### Dependence of the in-plane stress of ZrHf2NbO8 (P-4m2) on the biaxial strain in the (110) plane

To find the biaxial strain in the (110) plane for which the in-plane stress of ZrHf2NbO8 (P-4m2) is 3.26 GPa (within 0.40 GPa), I ran a series of PET-OMAD-S calculations in UPET 0.3.1. Only -1, -0.5, +0.5 and +1 % can be used as settings.

Starting at -1 %, I obtain -4.40 GPa. At this point the result was too low. It is known that more stretching needs more tensile stress, so the next run used +0.5 % and gave 2.05 GPa.

A straight line through the last two runs reaches the target at about +0.78 %. The nearest available setting is +1 %, which gives 3.95 GPa. The neighbouring settings +0.5 % and +1 % give results on either side of the target of 3.26 GPa, and no setting between them is available. Neither result lies within the tolerance. The closest is +1 %, with 3.95 GPa, and a straight line through both results meets the target near +0.82 %.